Which of 11 crystals that contain germanium has a maximum atomic spin moment of 4.1 μB, within 0.1 μB? Candidates are run in turn with LDA in GPAW. Structures used here come from an earlier relaxation with rev-vdW-DF2.

For each candidate, the density of states near the Fermi level from earlier calculations is as follows.

| candidate | structure | DOS within 0.2 eV of the Fermi level (states/eV per atom) |
|---|---|---|
| VGe2Bi | R3m | 0.8 |
| Mn2Ge2O5 | P-3m1 | 0.5 |
| MnIn2GeTe5 | P3m1 | 0.5 |
| Mn2Ge2TeSe3 | Pm | 0.3 |
| MnGeSeS | Pm | 0.3 |
| Mo2GePbTe6 | R3 | 0.6 |
| V2Ge2O5 | P-3m1 | 0.4 |
| CuGeSn2O4 | Cm | 0.5 |
| MnGa2GeTe5 | P3m1 | 0.5 |
| Ni2Ge2O5 | P-3m1 | 0.7 |
| VGe2SbTe5 | P3m1 | 0.5 |

Among crystals that contain germanium, a higher density of states near the Fermi level has mostly gone with a smaller maximum atomic spin moment in earlier results, and the search uses this to choose the next candidate.

Starting with MnIn2GeTe5, the calculated maximum atomic spin moment is 3.7 μB. The result is too low. V2Ge2O5, with a lower density of states near the Fermi level (0.4 states/eV per atom), follows and gives 1.1 μB. Against the rule of thumb, the result for V2Ge2O5 increased the distance to the target. Density of states near the Fermi level does not account for everything, so further candidates are calculated. Since the result is below target, Mn2Ge2TeSe3 is chosen for its lower density of states near the Fermi level of 0.3 states/eV per atom. It gives 4.1 μB. This crystal meets the target, and no further candidates need to be checked.